Question: for which pressure is the lattice parameter a of SrO (rock salt) equal to 5.0047 Å, within 0.0100 Å? I settle it with calculations at the rigid-ion Morse level in LAMMPS. For the calculations, I am limited to 0, 4, 8, 12 and 16 GPa.

A first run at 0 GPa yields 5.1453 Å. The result is too high. I know that pressure usually shortens the lattice parameters, so the next setting is 8 GPa. It gives 5.0020 Å. The result lies within the tolerance, and I end the search.